A survey of crystals of two elements for a chosen bulk modulus

The task is to find, among 11 crystals of two elements, a crystal with a bulk modulus of 162.17 GPa, give or take 7.00 GPa. Calculations with PBE, carried out in the unnamed plane-wave code, are made for one candidate after another.

The table below lists, for each candidate, the volume per atom obtained in earlier calculations.

```
candidate           volume per atom (Å³)
AuPd3 (Cu3Au type)                  15.9
GeSn (R-3m)                         30.4
MoO3 (ReO3 type)                    13.9
NbAs (WC type)                      17.7
HfSe2 (I-42d)                       35.7
MnF2 (rutile)                       13.5
WSi2 (P6_422)                       13.6
InCd3 (Cu3Au type)                  24.1
Ta2Mo3 (Fmmm)                       16.7
ScCu (CsCl type)                    17.3
Ge11Sn (P3m1)                       24.9
```

Earlier results for crystals of two elements show that those with a larger volume per atom mostly have a lower bulk modulus. This trend guides the choice of which candidate to try next. The first candidate is WSi2, and its bulk modulus comes out as 220.34 GPa. Because the last value is too high, the next candidate should have a larger volume per atom. NbAs, at 17.7 Å³, is chosen and yields 159.05 GPa. This crystal is therefore the one the search was looking for.